The aim was to find the biaxial strain in the (001) plane for which the mean nearest-neighbour distance of GaBAs2 (P-4m2) equals 2.18 Å within 0.01 Å. All runs used PBEsol in Quantum ESPRESSO. Calculations are available only at the following settings: -2.4, -1.2, 0, +1.2 and +2.4 %.

We began at 0 %, which yields 2.21 Å. Because stretching a crystal usually moves its atoms apart, a value that is too high indicates on which side the target lies. The next run was therefore made at -2.4 % and yielded 2.18 Å. This lies within the tolerance of the target value, and the search therefore stops here.